Using r2SCAN in the unnamed code, candidates among 10 crystals of space group P-6m2 are calculated one by one until one has an elastic constant C33 within 10.0 GPa of 543.5 GPa.

Earlier calculations give the following values of mean nearest-neighbour distance for the candidates.

| candidate | mean nearest-neighbour distance (Å) |
|---|---|
| TiAl2Cu | 2.64 |
| Zr3MoN4 | 2.23 |
| NbCo6W | 2.46 |
| TiNb2N3 | 2.19 |
| Mo2SiP | 2.46 |
| TiCo6W | 2.44 |
| Mo2AsP | 2.48 |
| TiCo6Mo | 2.44 |
| TaMo3N4 | 2.17 |
| RhRu3 | 2.63 |

To choose the next candidate, use the trend seen earlier for crystals of space group P-6m2: those with a larger mean nearest-neighbour distance mostly have a lower elastic constant C33.

The search begins with Mo2SiP, which gives 443.2 GPa.

Too low. Next is TiCo6W, chosen for its smaller mean nearest-neighbour distance of 2.44 Å, and it gives 537.5 GPa.

Since this result meets the target within the tolerance, this crystal is the answer.